## Searching over pressure for a target minimum direct gap in N (Immm)

Here we search for one setting. What pressure brings the minimum direct gap of N (Immm) to 8.1 eV? We accept any result within 0.1 eV. The runs use Quantum ESPRESSO with r2SCAN. The crystal structures were relaxed beforehand, with HSE06+D3. Keep in mind that we cannot pick any setting we like. Runs exist for 0, 1.5, 3 and 6 GPa and nothing else.

We begin with a run at 3 GPa. It returns 7.7 eV. The value is below the target. With a single point we cannot yet see the direction. We try 1.5 GPa. The result is 7.8 eV. The value improved but has not reached the target. We push on to 0 GPa. This gives 8.1 eV. This is close enough to the target of 8.1 eV. We stop here.

The runs above are summarised below. Read the table from top to bottom to follow the order of work.

```
pressure (GPa)  minimum direct gap (eV)
3                                   7.7
1.5                                 7.8
0                                   8.1
```